Among 12 crystals that contain selenium, we seek one with an effective hole mass of 0.673 mₑ (within 0.030 mₑ). Candidates are calculated singly, with PBE+D3(BJ) in VASP 6.6.1, until one meets this.

Previous calculations provide the minimum direct gap of each candidate, and the table below gathers them together.

| candidate | structure | minimum direct gap (eV) |
|---|---|---|
| Mo2TeSe3 | Pmc2_1 | 0.95 |
| Pt2Sn2SeS7 | Cm | 1.17 |
| Ga7InSe8 | P3m1 | 0.63 |
| MoTeSe | P-6m2 | 0.68 |
| BiSeS | C2/m | 0.94 |
| Zn3Te2Se | P3m1 | 0.64 |
| BiSbSe2Br2 | P2_1/m | 1.43 |
| Al4Te2SeS | Pm | 0.99 |
| AlGa2InSe4 | P3m1 | 0.86 |
| WMo3Se4S4 | Cm | 1.30 |
| MoSeS | R3m | 1.67 |
| Sn5SeS9 | P3m1 | 1.21 |

Since earlier results for crystals that contain selenium show the effective hole mass mostly to be larger when the minimum direct gap is larger, the candidates are chosen with this in mind.

The search begins with MoSeS, for which the calculation gives 0.767 mₑ. The result is above the target. We therefore move to a smaller minimum direct gap and take BiSbSe2Br2 (1.43 eV), which gives 0.677 mₑ. This crystal meets the requirement, and the search is complete.